## Dependence of the mean nearest-neighbour distance of Fe2CoNi (Imm2) on thickness of a film with (100) faces

The aim was to find the thickness of a film with (100) faces that brings the mean nearest-neighbour distance of Fe2CoNi (Imm2) to 2.4367 Å, within 0.0004 Å. The calculations used MEAM in LAMMPS 22 Jul 2025. Only the settings 3.7, 4.9, 6.2 and 7.4 Å can be computed.

The first run, at 6.2 Å, gave 2.4358 Å.

The value was too low, but one run cannot show the direction. We therefore ran a second calculation at 7.4 Å and obtained 2.4368 Å.

This lies within the tolerance of the target value. No further runs are needed.